The question is simple: for which biaxial strain in the (0001) plane does the mean nearest-neighbour distance of In3AsP2 (P3m1) come to 2.5276 Å, within a margin of 0.0020 Å? Calculations with LDA in GPAW supply the answer. The choice is limited, as the calculations can be carried out only at -2, -1, 0, +1 and +2 %.

At 0 %, the starting point, the result is 2.5381 Å. So far the value is too high. Since stretching a crystal usually moves its atoms apart, the next setting to try is −2 %, which gives 2.5144 Å.

A straight line through the last two runs reaches the target at about −0.9 %. The nearest available setting is −1 %, which gives 2.5272 Å. That lies within the tolerance, and no further runs are needed.